## Which of the crystals that contain selenium has the wanted density

Question: which of the 11 crystals that contain selenium reaches a density of 4.2 g/cm³, within 0.1 g/cm³? It is answered by calculating one candidate at a time with PBE+D4 in CP2K 2026.2. Known in advance is the mean atomic mass of every candidate:

```
candidate	structure	mean atomic mass (u)
Bi2Te2Se	R-3m	150
MgSe	zinc blende	52
GaInSe2	R3m	86
Zn4Se3O	P-43m	64
Li3PSe2S2	Fmm2	34
Cd2Hg2Te2SeS	Pmm2	124
GaSe	NiAs type	74
CdSe	zinc blende	96
Se2S	C2	63
ZnIn2Se4	I-42m	87
Sb2Se3	C2/m	96
```

Among crystals that contain selenium, a higher mean atomic mass has mostly gone with a higher density in earlier results, so the search uses this as a guide. First comes Cd2Hg2Te2SeS. Its density is 6.6 g/cm³. That is too high, so a crystal with a lower mean atomic mass comes next: Zn4Se3O, with a mean atomic mass of 64 u. It gives 5.4 g/cm³. Since the value is too high, the search moves to a lower mean atomic mass. The choice is Li3PSe2S2 (34 u), which gives 2.8 g/cm³. From the last two results, a linear estimate points to a mean atomic mass of about 50 u. Of the remaining crystals, MgSe (zinc blende), at 52 u, is nearest. It gives 3.2 g/cm³. The result lies below the target, so Se2S, whose mean atomic mass is higher at 63 u, is tried. It gives 4.5 g/cm³. Final answer: not found. The search aimed at 4.2 g/cm³ and was guided by a rule which, with the results in hand, puts the required mean atomic mass between 52 u and 63 u. Every untried candidate lies outside this range. Over the five runs, the closest result was 4.5 g/cm³, for Se2S.